The search covers 13 crystals that contain titanium. Sought: a maximum zone-centre phonon frequency without LO shift of 705 cm⁻¹ within 20 cm⁻¹, calculated with MACE-MPA-0+D3(BJ) in MACE, one candidate per run.

Volume per atom of each candidate, from earlier calculations:

\begin{tabular}{lrr}
\hline
candidate & structure & volume per atom (Å³) \\
\hline
SrTiO3 & I4/mcm & 12.002 \\
ZrTiPb2O6 & Pmm2 & 14.025 \\
HfTi2Pb3O9 & Cmmm & 12.989 \\
HfTiS4 & P-3m1 & 20.264 \\
HfTi2Pb3O9 & Cm & 13.303 \\
Ba2ZrTiO6 & P4/mmm & 13.984 \\
TiSiO4 & I4\_1md & 9.150 \\
ScTiTaO6 & P4\_2nm & 11.493 \\
Ba3HfTi2O9 & Amm2 & 13.726 \\
ZrHfTi2Se8 & Pmm2 & 23.911 \\
Hf2TiSnO8 & I-42m & 10.916 \\
HfTiSe4 & I4\_1/amd & 25.833 \\
Ba2SrTi3O9 & P-3m1 & 12.588 \\
\hline
\end{tabular}

Earlier results for crystals that contain titanium show that a larger volume per atom mostly goes with a lower maximum zone-centre phonon frequency without LO shift. This guides the choice of the next candidate. First candidate: Ba2SrTi3O9, with a maximum zone-centre phonon frequency without LO shift of 766 cm⁻¹. Since the value is above the target, ZrTiPb2O6 follows, with its larger volume per atom of 14.025 Å³. It gives 702 cm⁻¹. The target was 705 cm⁻¹, and this crystal meets it. Search stopped after two runs.